The question was at which biaxial strain in the (0001) plane the mean nearest-neighbour distance of NbCoSe4 (P-6m2) would be 2.4888 Å, with a tolerance of 0.0006 Å. It was answered by runs with rev-vdW-DF2 in VASP 6.6.1. The runs were restricted to the following settings: -1.5, -1, -0.5 and 0 %.

At 0 %, the starting point, the result was 2.4965 Å. The result up to this point was too high. Because stretching a crystal usually moves its atoms apart, the setting was changed to −0.5 %. This gave 2.4926 Å. A linear estimate from the last two runs gave about −0.99 %, and the calculation was therefore made at −1 %, the nearest setting, yielding 2.4887 Å. This met the tolerance, and the search stopped after three runs.

A record of all runs, kept in the order in which they were made, follows.

| strain (%) | mean nearest-neighbour distance (Å) |
|---|---|
| 0 | 2.4965 |
| −0.5 | 2.4926 |
| −1 | 2.4887 |